Search for a wanted formation energy among crystals that contain platinum

This memo describes a search among 9 crystals that contain platinum for a crystal whose formation energy is -0.39 eV/atom, within 0.02 eV/atom. Each candidate is calculated in turn with PBE in Quantum ESPRESSO.

From earlier calculations, the mean nearest-neighbour distance is already known for each candidate. The values are as follows.

```
candidate    structure  mean nearest-neighbour distance (Å)
TiTaPtRu          Pmmm                                2.747
Co6PdPtSi8          R3                                2.355
Co2NiPt           P4mm                                2.476
CoPt3Si2Ge2         Pm                                2.384
Al2Ni2CuPt        P4mm                                2.501
FeCoPt2           Cmmm                                2.680
NiAgPt2         P4/mmm                                2.758
FeNiPtMo          P4mm                                2.604
AuPt         CsCl type                                2.791
```

Since earlier results for crystals that contain platinum mostly pair a larger mean nearest-neighbour distance with a higher formation energy, the mean nearest-neighbour distance of each candidate serves as a guide to its formation energy. A first calculation for TiTaPtRu gives a formation energy of -0.57 eV/atom. This is too low, so the next candidate has a larger mean nearest-neighbour distance: AuPt, whose mean nearest-neighbour distance is 2.791 Å. It gives 0.12 eV/atom. From the last two results, a straight line reaches the target at a mean nearest-neighbour distance of roughly 2.758 Å. The remaining candidate closest to this is NiAgPt2, at 2.758 Å, and it gives 0.07 eV/atom. After three runs, the search ends without a match. The results so far, together with the rule that guided the search, place the wanted crystal at a mean nearest-neighbour distance between 2.747 Å and 2.758 Å. None of the remaining candidates falls in that range. The closest result was that of TiTaPtRu, at -0.57 eV/atom.